## Point defects in crystals that contain niobium screened by substitution energy

Here we search 13 point defects in crystals that contain niobium for a substitution energy of 4.067 eV. The tolerance is 0.200 eV. We calculate one candidate after the other with PBEsol in the unnamed code.

First, the change in volume per atom of every candidate. Earlier calculations give these values:

| candidate | crystal structure | defect | change in volume (%) |
|---|---|---|---|
| TiNbS4 | Cmmm | P-doped, cell of 24 atoms | 0.27 |
| TiTaNb2N4 | P3m1 | Sb-doped, cell of 32 atoms | 2.08 |
| TaNbCo8Mo2 | P3m1 | Cr-doped, cell of 36 atoms | -0.41 |
| Nb4VSe8 | P6_3/mmc | I-doped, cell of 26 atoms | 1.31 |
| KNbO3 | Amm2 | Mo-doped, cell of 30 atoms | -2.16 |
| Nb5Si3 | P6_3/mcm | Ga-doped, cell of 32 atoms | 0.47 |
| LiNbO3 | R3c | Ag-doped, cell of 40 atoms | 2.75 |
| ZrNb3C4 | R-3m | Ti-doped, cell of 32 atoms | -1.32 |
| HfTaNb4N6 | Amm2 | C-doped, cell of 24 atoms | 0.37 |
| Zr3Hf2NbN6 | P3m1 | Ta-doped, cell of 48 atoms | -0.02 |
| Ta3NbC4 | Cmmm | Sn-doped, cell of 32 atoms | 1.16 |
| HfNbC2 | P4/mmm | Ti-doped, cell of 32 atoms | -1.14 |
| Ti4NbAl2C3 | R3m | P-doped, cell of 40 atoms | 2.13 |

Earlier results for point defects in crystals that contain niobium show that those with a larger change in volume per atom mostly have a higher substitution energy. We use this to guide the choice.

1. First up is Ti-doped HfNbC2, with a substitution energy of 0.174 eV.
2. We are below the target. So we look for a larger change in volume per atom. I-doped Nb4VSe8, at 1.31 %, gives 0.467 eV.
3. That is too low. So next we pick a crystal with a larger change in volume per atom: Ag-doped LiNbO3, at 2.75 %. It gives 4.131 eV.

This is the crystal we were looking for.